### Picking a crystal by longitudinal speed of sound among crystals that contain molybdenum

In this exercise, the longitudinal speed of sound of 9 crystals that contain molybdenum is calculated one at a time with PBEsol in the unnamed plane-wave code until one comes within 0.060 km/s of 7.620 km/s.

Before starting, look at the volume per atom of the candidates, which earlier calculations provide:

| candidate | volume per atom (Å³) |
|---|---|
| TiNb2Mo3 (P4/mmm) | 16.0 |
| AgPtMo6 (Pm-3) | 15.3 |
| TaMoN2 (Pmma) | 10.1 |
| TaMoCN (Pmm2) | 10.4 |
| Ti2WMoSi4 (Pmm2) | 14.3 |
| WMo3 (P2/m) | 15.4 |
| Nb2RuMo (P4/mmm) | 15.9 |
| V2Mo (cubic Laves) | 13.9 |
| TiAl5AgMo (P4/mmm) | 15.4 |

Earlier results for crystals that contain molybdenum show that those with a larger volume per atom mostly have a lower longitudinal speed of sound, and this guides the choice.

1. The first candidate is TiAl5AgMo, with a longitudinal speed of sound of 6.651 km/s.
2. With the value below the target, TaMoCN is chosen for its smaller volume per atom of 10.4 Å³. It yields 7.640 km/s.

Since the result lies within the tolerance, the search is over and this crystal is the one sought.